Which of the crystals that contain yttrium has the volume per atom we are after

To find which of 13 crystals that contain yttrium reaches a volume per atom of 48.049 Å³ (within 0.400 Å³), I calculated candidates one after the other using PBE in VASP 6.6.1. Here are the known values of the mean atomic mass for all the candidates.

| candidate | mean atomic mass (u) |
|---|---|
| YIn2Co9 (P4/mbm) | 71 |
| SrY2SnO6 (R32) | 48 |
| YCrO3 (Pnma) | 38 |
| YFe2GeB (Cmcm) | 57 |
| Y2O3 (P2_1/m) | 45 |
| YInO3 (C2/m) | 50 |
| Y2Si3As4O3 (P-42_1m) | 51 |
| YSc2Al3N6 (P2/m) | 29 |
| Y2ScAlO6 (R-3) | 35 |
| LaYRu4As4 (C2/m) | 93 |
| Y2AlInN4 (I-4m2) | 47 |
| Cs2YAuI6 (P4/mmm) | 131 |
| YVB3C (Pbam) | 31 |

Among crystals that contain yttrium, a higher mean atomic mass has mostly gone with a larger volume per atom in earlier results. That steered which candidate I picked next. The first candidate was Y2ScAlO6, and its volume per atom came out as 11.643 Å³. To bring the value up, I chose Cs2YAuI6, with a higher mean atomic mass of 131 u, and it gave 47.958 Å³. That matches the target of 48.049 Å³, so the search among the crystals ended here after two runs.